## Finding the biaxial strain in the (0001) plane that gives NbWTeS3 (P3m1) a chosen density of states near the Fermi level

At which biaxial strain in the (0001) plane does the density of states near the Fermi level of NbWTeS3 (P3m1) come to 0.324 states/eV per atom, within 0.020 states/eV per atom? The following runs with PBE+D3(BJ) in GPAW settle this. In this workflow the setting can take the values -3, -2, -1 and 0 % and nothing in between.

Our first setting is -1 %. The result is 0.562 states/eV per atom.
The result lies above the target. A second run at 0 % is needed to find the direction, and it gives 0.733 states/eV per atom.
Drawing a straight line through the last two results, we expect the target near -2.4 %. We run the closest available setting, -2 %, and get 0.429 states/eV per atom.
A linear estimate based on the last two runs points to about -2.7 %. At -3 %, the closest setting available, we obtain 0.328 states/eV per atom.
That is close enough to 0.324 states/eV per atom to fall within the tolerance, and the search stops after four runs.